The aim is to find the strain along [100] under uniaxial stress at which NiWSe4 (P2/c) reaches a transverse strain of 0.295 %, to within 0.060 %. We use PBEsol calculations, run in the unnamed plane-wave code. The settings we can compute are limited to -1.5, -0.75, +0.75 and +1.5 %.

We start at +1.5 %, which gives -0.542 %.

The value so far is too low. Since a crystal that is stretched in one direction usually shrinks across it, the next setting to try is -0.75 %, which gave 0.282 %.

This meets the target of 0.295 % within the tolerance, so no further runs are needed.